**Looking through films with (11-20) faces for the right ionisation energy**

Here is the search for an ionisation energy of 4.99 eV, within 0.06 eV, among 13 films with (11-20) faces. Each candidate was calculated in turn with PBEsol in the unnamed code.

For each candidate, the band gap is known from previous calculations:

```
candidate          crystal structure    film  band gap (eV)
Ga3In2As5(11-20)                 R3m   8.3 Å            1.0
Ga2BSbAs2(11-20)                P3m1   3.9 Å            1.2
GaSb(11-20)                 wurtzite  10.8 Å            0.8
ZnCdTe2(11-20)                  P3m1  11.0 Å            1.6
SiGe2Pb(11-20)                  P3m1   4.2 Å            0.4
ScGaO3(11-20)                    R3c   7.7 Å            2.9
AlIn2P3(11-20)                  P3m1   6.1 Å            0.6
CdTe(11-20)                 wurtzite  11.5 Å            1.5
Zr2AuIrSn2(11-20)                R3m   4.5 Å            0.1
K4ZnP2(11-20)                   R-3m   8.4 Å            0.4
Al4Sb3As(11-20)                  R3m   8.5 Å            0.7
GeSnTe2(11-20)                   R3m   6.4 Å            0.3
ZnSe(11-20)                      R3m  10.0 Å            1.9
```

To choose, I relied on what earlier results show for films with (11-20) faces: where the band gap is larger, the ionisation energy is mostly higher too. First up was K4ZnP2(11-20), with a result of 2.83 eV. With the result too low, ZnSe(11-20) came next because of its larger band gap (1.9 eV). It gave 5.72 eV. A linear estimate from the last two results gives a band gap of about 1.5 eV. The nearest candidate still left was CdTe(11-20) (1.5 eV), which gave 5.36 eV. Going by a straight line through the last two results, a band gap of about 1.1 eV should hit the target. That made Ga2BSbAs2(11-20), with 1.2 eV, the next choice, and it gave 5.14 eV. The last two results, joined by a straight line, point to a band gap of about 1.0 eV. Among those left, Ga3In2As5(11-20) is closest with 1.0 eV. Its result was 4.96 eV. Since this is within the tolerance, this crystal is the answer, found after five runs.